# Locating the biaxial strain in the (001) plane at which SiC7 (P-43m) attains a prescribed minimum direct gap

For SiC7 (P-43m), the aim is to find the biaxial strain in the (001) plane at which the minimum direct gap comes to 2.88 eV within 0.03 eV. Calculations with PBE, carried out in GPAW 26.7.0, settle the matter. At our disposal are runs at the settings 0, +0.8, +1.6 and +2.4 % and at no others, and it is within this set that the answer has to be found.

At +1.6 %, the starting point, the result is 2.51 eV. This is too low, and since a single run does not show which way to go, a second run is made at +2.4 %. It gives 2.33 eV. Drawing a straight line through the last two points, one expects the target near -0.04 %. The run at 0 %, the nearest setting to this, yields 2.88 eV. This meets the target 2.88 eV within the tolerance, which concludes the search after three runs.

The runs described above are collected in the following table in the order in which they were carried out.

| strain (%) | minimum direct gap (eV) |
|---|---|
| 1.6 | 2.51 |
| 2.4 | 2.33 |
| 0 | 2.88 |